For Sr3Mg2Zr3 (P-4m2), the strain along [100] under uniaxial stress is sought that yields a mean nearest-neighbour distance of 3.2056 Å, with a tolerance of 0.0030 Å. Answers are obtained from PET-MAD-S 1.6 calculations carried out with UPET. In the present work, only the settings 0, +0.8, +1.6 and +2.4 % were accessible to calculation.

We begin at 0 %, which gives 3.2754 Å.

A result that is too high at the outermost setting leaves only one direction open. The subsequent run therefore used +0.8 %, for which the value was 3.2266 Å.

The direction was right but the step too small. A run at +1.6 %, further along, gives 3.2144 Å.

A linear estimate from the last two runs gives about +2.18 %. The nearest setting that can be used is +2.4 %, yielding 3.2070 Å.

The value thus meets the target of 3.2056 Å within the stated tolerance, and the search ends here after four runs.

For reference, the complete sequence of runs is given in the following table.

```
strain (%)  mean nearest-neighbour distance (Å)
0                                        3.2754
0.8                                      3.2266
1.6                                      3.2144
2.4                                      3.2070
```